**Finding a specified density among crystals of space group I4/mmm**

The question is which of 13 crystals of space group I4/mmm has a density of 4.83 g/cm³, within 0.30 g/cm³. We calculate the density for one candidate at a time, with PBE in Quantum ESPRESSO.

The table below lists the mean atomic mass of each candidate, which is already known.

```
candidate,mean atomic mass (u)
Al3Cu,36.1
ZrCo2Si6,42.0
Na5Br4Cl,47.0
Cu3Br4F2,60.9
NbMo4,95.3
BaCu2Se2,84.5
K2MnF4,29.9
CoPt2Si6,68.6
MnAl4Pt,59.7
Ti2Zn,53.7
Fe12Pt2SiGe,72.6
Sr4Fe2NiPtO12,45.4
Sr2AgO4,49.6
```

To guide the choice, we rely on a trend seen in earlier results for crystals of space group I4/mmm: where the mean atomic mass is higher, the density is mostly higher as well.

Run 1: Al3Cu, which gives 3.95 g/cm³. Too low. The next candidate should have a higher mean atomic mass, so we take Sr4Fe2NiPtO12, whose mean atomic mass is 45.4 u. Result: 6.35 g/cm³. The last two results, on a straight line, point to a mean atomic mass of roughly 39.5 u. Among those left, ZrCo2Si6 is closest (42.0 u). Result: 4.69 g/cm³. This value matches the target of 4.83 g/cm³, so the crystal is the one sought, and we stop here.